The question is at which strain along [11-20] under uniaxial stress the density of WO3 (P6/mmm) reaches 6.351 g/cm³, within 0.010 g/cm³. Calculations with PBEsol in the unnamed plane-wave code answer it. The set of accessible settings is limited to -2.4, -1.2, 0, +1.2 and +2.4 %.

At 0 %, the first run gives 6.428 g/cm³. The current value is too high. It is known that stretching a crystal usually lowers its density. The next setting is chosen on that basis. The run uses +2.4 %. It gives 6.318 g/cm³. A linear estimate from the last two runs gives about +1.7 %. The closest setting available is +1.2 %. The run there gives 6.372 g/cm³. The settings +1.2 % and +2.4 % are neighbours in the range. The target of 6.351 g/cm³ lies between their results. Neither result is within the tolerance. The closer one is +1.2 %, with 6.372 g/cm³. A straight line between the two results reaches the target at about +1.7 %.